## Control of density in CdS (rock salt) by share of Cd replaced by Hg

The objective is a density of 6.1 g/cm³ for CdS (rock salt), to within 0.2 g/cm³, by adjusting the share of Cd replaced by Hg. Each run is an r2SCAN+rVV10 calculation in VASP 6.6.1. Only the following settings can be evaluated: 0, 25, 50, 75 and 100 %.

The search begins at 25 %, which gives 6.8 g/cm³. The value is too high, and one run alone does not indicate the direction of change. A second run at 50 % gives 7.6 g/cm³. From a straight line through the previous two points, the target should be reached at roughly 3 %. The next run, at 0 %, gives 6.0 g/cm³. This meets the tolerance, and the search is complete after three runs.

A summary of the runs, arranged in the order in which they were made, is given in the following table.

| share replaced (%) | density (g/cm³) |
|---|---|
| 25 | 6.8 |
| 50 | 7.6 |
| 0 | 6.0 |